Which share of O replaced by N gives MgZn3O4 (Pm) a lattice parameter b of 3.331 Å, within 0.003 Å? Runs with MACE-MPA-0+D3(BJ) in MACE settle the question. Calculations are available only at the following settings: 0, 6.25, 12.5 and 25 %.

At 6.25 %, the first run yields 3.270 Å. A second run is needed to find the direction, since the value is too low. At 12.5 % it gives 3.273 Å.

The last step fell short of the target, so the search continues to 25 %, which gives 3.330 Å. This is within the tolerance, which ends the search after three runs.